This search looks for the thickness of a hydrogen-capped film with (10-10) faces at which the band gap of SiSn (P-3m1) equals 1.547 eV within 0.050 eV. Each run is an LDA calculation in SIESTA. Before these calculations, I relaxed the crystal structures with HSE06. Calculations can be run at 3.7, 7.3, 11 and 14.7 Å, but not at values in between or beyond these.

At 11 Å, the first calculation yields 0.716 eV.

Since the result is too low and one point does not show the direction, I add a run at 3.7 Å. It yields 1.567 eV.

So the answer is 3.7 Å, with 1.567 eV, found in two runs.